I search 15 crystals of space group F-43m that contain germanium for a volume per atom of 13.82 Å³, within 0.60 Å³. Each candidate gets its own PBEsol calculation in VASP. The mean atomic mass is known for all candidates, as listed below.

| candidate | mean atomic mass (u) |
|---|---|
| Li2ZnGe | 37.97 |
| GeSnO4 | 42.56 |
| Si8Ge7C | 46.57 |
| Mg4SiGeO8 | 23.28 |
| ZrSi4GeN8 | 27.73 |
| MnFeCoGe | 60.59 |
| LiCoNiGe | 49.30 |
| CsNaGeBr6 | 78.66 |
| TiSi4GeN8 | 24.64 |
| Na2ZnGe | 46.00 |
| ZnAg2Ge | 88.44 |
| SrCaHfGeO6 | 47.48 |
| Ni4SiGeO8 | 33.11 |
| HfSi4GeN8 | 33.97 |
| MnCoRhGe | 72.35 |

The choice follows a trend from earlier results for crystals of space group F-43m that contain germanium: a higher mean atomic mass mostly comes with a larger volume per atom. HfSi4GeN8 goes first, at 9.38 Å³. That is too low, so I take a crystal with a higher mean atomic mass next: Na2ZnGe, whose mean atomic mass is 46.00 u. It gives 18.96 Å³. A linear estimate places the target at a mean atomic mass near 39.55 u. Among the remaining crystals, Li2ZnGe with 37.97 u is closest. It gives 14.01 Å³. With 14.01 Å³, Li2ZnGe meets the target. That takes three runs.